The target is a transverse speed of sound of 3.019 km/s, within 0.060 km/s. The candidates are 11 crystals of space group Pm. Each run uses PET-OMat-S in UPET on one candidate. The mean nearest-neighbour distance of each candidate is known from earlier calculations. The table lists these values.

```
candidate      mean nearest-neighbour distance (Å)
Nb3Ni3Si2GeSn                               2.4037
Pd3PtSi4                                    2.4453
CdCu3O4                                     1.9733
Ni2Ru2SiGe3                                 2.3995
AlGaInTe2S2                                 2.5359
Mg2Zn2CdTe5                                 2.7387
CaY2TeSe3                                   2.8942
Ni3PdSi4                                    2.3201
TaSiC2                                      1.9511
Ni3PtSi4                                    2.3201
Bi3Sb                                       3.0521
```

For crystals of space group Pm, earlier results link mean nearest-neighbour distance and transverse speed of sound. A higher value of one mostly comes with a lower value of the other. The choice of candidates follows this. Mg2Zn2CdTe5 is calculated first. It gives 1.820 km/s. The target is higher than this. A smaller mean nearest-neighbour distance is needed. TaSiC2, with 1.9511 Å, yields 3.038 km/s. The tolerance is met. The search ends after two runs.